Among 12 crystals that contain boron, a crystal with a minimum optical phonon frequency of 54.65 cm⁻¹, within 7.00 cm⁻¹, was sought. The minimum optical phonon frequency was calculated for one candidate at a time with PET-OMAD-S in UPET. The table below lists the bulk modulus of each candidate as known from earlier calculations.

| candidate | structure | bulk modulus (GPa) |
|---|---|---|
| GaIn2BAs4 | I-4 | 69.08 |
| Ga7BP8 | Pm | 86.83 |
| BSi2As | I-42d | 105.96 |
| GaInB2N4 | I-4 | 243.95 |
| GaBO3 | R-3c | 197.24 |
| GaB4P2N3 | R3m | 206.42 |
| GaIn4BSb6 | Cm | 47.93 |
| GaB2PN2 | P3m1 | 202.92 |
| BSbAsP | R3m | 65.88 |
| ScB3N4 | P-43m | 266.17 |
| GaB5As3N3 | Cm | 163.09 |
| In2BSb2P | P3m1 | 58.86 |

Earlier results for crystals that contain boron show that those with a higher bulk modulus mostly have a higher minimum optical phonon frequency. This trend guided the choice of candidates. Starting with BSi2As, the minimum optical phonon frequency comes out as 142.90 cm⁻¹. Too high. Moving to a lower bulk modulus, the next candidate is GaIn4BSb6 (47.93 GPa), which yields 31.43 cm⁻¹. Connecting the last two results by a straight line gives a bulk modulus of about 60.02 GPa for the target. The next candidate, In2BSb2P (58.86 GPa), gives 35.24 cm⁻¹. Too low. Moving to a higher bulk modulus, the next candidate is GaIn2BAs4 (69.08 GPa), which yields 60.17 cm⁻¹. This crystal meets the criterion, and the search stops here.